Goal: find the share of Si replaced by Ge that brings the lattice parameter b of Si5SnN8 (Pm) to 3.138 Å within 0.007 Å, using PBEsol calculations in VASP. Only the following settings can be run: 0, 40, 60, 80 and 100 %.

My first setting was 0 %, which gives 2.989 Å.

I began at one end of the available settings. The value was too low, so the only settings left to try were on one side, and I continued with 60 %. It gave 3.075 Å.

The direction was right, but the step was too short. The next run is at 100 %, with 3.137 Å.

This is close enough to the target of 3.138 Å, and the search ends after three runs.

The complete run log, in order of execution, is as follows.

```
share replaced (%)	b (Å)
0	2.989
60	3.075
100	3.137
```